Finding the pressure that gives MgZn2SnO4 (P-42m) the density we want

This example shows how to search for the pressure that brings the density of MgZn2SnO4 (P-42m) to 5.5 g/cm³, within 0.1 g/cm³. Each run is a PBE calculation in VASP. Each calculation has to use one of the settings listed here: 0, 4, 8 and 12 GPa.

At 0 GPa, the first run comes out at 5.0 g/cm³. At the moment the value is too low. It helps to recall that pressure raises the density. Following this, we choose 4 GPa, and the result is 5.2 g/cm³.

We are getting closer, but not yet there. Going further, to 8 GPa, gives 5.3 g/cm³. The last step went the right way but not far enough, so we go further, to 12 GPa. This gives 5.5 g/cm³. This is within the tolerance, so the search ends here.